**Which biaxial strain in the (001) plane gives Li3TaTe4O12 (P1) the wanted minimum direct gap**

The task is to find the biaxial strain in the (001) plane at which Li3TaTe4O12 (P1) has a minimum direct gap of 4.368 eV, to within 0.004 eV. The calculations use HSE06@PBE in GPAW. The geometries used here come from earlier relaxations with PBE. The choice of settings is limited to -2.25, -1.5, -0.75 and 0 %.

A first run at −2.25 % returns 4.305 eV.

The first result, taken at an end of the range, was too low. This leaves only one direction open. Running with −0.75 % gives 4.370 eV.

This falls within the tolerance. The search is complete after two runs.

Between the runs, the value of 4.368 eV itself is reached at roughly −0.796 %.